Which of the 13 crystals that contain fluorine has a band gap of 7.157 eV, to within 0.300 eV? The band gap is calculated for one candidate at a time with GLLB-SC in GPAW. All structures were first relaxed with PBEsol and then used unchanged in the calculations. For all candidates, the mean atomic mass is available in advance:

```
candidate,structure,mean atomic mass (u)
Cd2HgF6,C2/c,60
CdF2,P3_121,50
CdPb3F8,Pm-3m,74
MgF2,fluorite,21
SrMgF4,P4/nmm,31
BaZn2F6,P-3m1,42
BaPbF4,P4/mmm,70
SrCaF4,P4/mmm,34
Mg3CdF8,Cmmm,28
BaBrF,P4/nmm,79
GeSnF4,C222_1,45
CaF2,Pnma,26
CdF2,fluorite,50
```

For crystals that contain fluorine, earlier calculations indicate that a smaller band gap mostly accompanies a higher mean atomic mass. The candidates are ranked accordingly.

1. First, CdF2 (fluorite) is calculated, giving 6.208 eV.
2. Since the value is too low, GeSnF4 is tried next because of its lower mean atomic mass of 45 u. Its result is 5.548 eV.
3. The rule of thumb fails for GeSnF4, whose result lies further from the target. The mean atomic mass alone does not decide the outcome, and the search carries on. Since the value is too low, SrCaF4 is tried next because of its lower mean atomic mass of 34 u. Its result is 12.822 eV.
4. Linear estimate for the mean atomic mass at the target: about 43 u. Nearest remaining candidate: BaZn2F6, at 42 u, giving 7.052 eV.

This crystal meets the target of 7.157 eV, which concludes the search after four runs.